Which share of Te replaced by Se yields a lattice parameter a of 4.0433 Å (within 0.0100 Å) for BiSbTe3 (single layer)? We answer with PBEsol calculations in GPAW. Only 0, 16.7, 66.7, 83.3 and 100 % are available as settings for the runs.

We begin with 83.3 %. The result is 4.0873 Å. The value is too high. A single run cannot show the direction, so a second run at 100 % follows and gives 4.0473 Å. That is close enough to the target 4.0433 Å, and the search ends. It takes two runs in total.